Goal: find, among 8 crystals of space group Cmmm, one with a Young's modulus of 312 GPa (±7 GPa). Each candidate is calculated in turn with LDA in GPAW 26.7.0. Earlier calculations give the formation energy of each candidate:

```
candidate	formation energy (eV/atom)
TiSiO4	-3.1733
TiTaAl6	-0.3828
SrCaRu4P4	-0.9692
HfGeO4	-2.8628
ScZrCo4Si4	-0.9071
SrCaFe4As4	-0.6620
ZrGeO4	-2.8390
Li5Mg3	-0.0571
```

For crystals of space group Cmmm, previous calculations show formation energy and Young's modulus mostly moving in opposite directions: a higher formation energy, a lower Young's modulus. The choice follows from that.

First candidate SrCaRu4P4, result 198 GPa.

As the value fell short of the target, ZrGeO4, whose formation energy is lower at −2.8390 eV/atom, was calculated next and gave 296 GPa.

A straight line through the last two results puts the target at a formation energy of about −3.1443 eV/atom. Closest among those left is TiSiO4 (−3.1733 eV/atom), which gives 388 GPa.

Joining the last two results by a straight line, the target falls at a formation energy of about −2.8971 eV/atom. Next is HfGeO4, at −2.8628 eV/atom: 312 GPa.

So this one matches 312 GPa, and the search ends here.